SiGe3N4O2 (P1): setting the band gap by means of the strain along [010] under uniaxial stress

Which strain along [010] under uniaxial stress brings the band gap of SiGe3N4O2 (P1) to 3.123 eV, within 0.007 eV, was established by successive PBE calculations with VASP. Calculations are available only at -1.6, -0.8, 0, +0.8 and +1.6 %, so the search is confined to these settings.

The value obtained at 0 %, the starting point, is 3.091 eV. The result lies below the target. To find out which way to go, a further run at -1.6 % was performed, which gives 3.159 eV. A linear estimate based on the two most recent runs places the target near -0.75 %, so the next calculation is made at -0.8 %, the closest available setting. It yields 3.124 eV. This lies within the tolerance, and the search ended there.